Which of 10 crystals of space group Fd-3m has a band gap of 2.63 eV, within a tolerance of 0.10 eV? To answer this, the band gap is computed for each candidate in turn with PBEsol in GPAW. Earlier calculations provide the mean nearest-neighbour distance of each candidate, as listed in the following table.

<table>
<tr><th>candidate</th><th>mean nearest-neighbour distance (Å)</th></tr>
<tr><td>Si2Bi2O7</td><td>1.94</td></tr>
<tr><td>Co</td><td>2.40</td></tr>
<tr><td>KOs2O6</td><td>2.03</td></tr>
<tr><td>Y2Ti2O7</td><td>2.01</td></tr>
<tr><td>Sc2Si2O7</td><td>1.85</td></tr>
<tr><td>La2Ti2O7</td><td>2.06</td></tr>
<tr><td>RbAlO2</td><td>2.15</td></tr>
<tr><td>SiS2</td><td>2.11</td></tr>
<tr><td>In3Te4</td><td>2.87</td></tr>
<tr><td>Sc2Ti2O7</td><td>1.98</td></tr>
</table>

Among crystals of space group Fd-3m, previous calculations indicate that a larger mean nearest-neighbour distance generally accompanies a smaller band gap. The search is directed accordingly.

The first candidate is Co, and its band gap comes out at 0.00 eV. Since the value falls short of the target, the search turns to a crystal with a smaller mean nearest-neighbour distance, namely Si2Bi2O7 (1.94 Å). The result is 2.57 eV. The result matches the target of 2.63 eV, so this crystal is the one sought, found after two runs.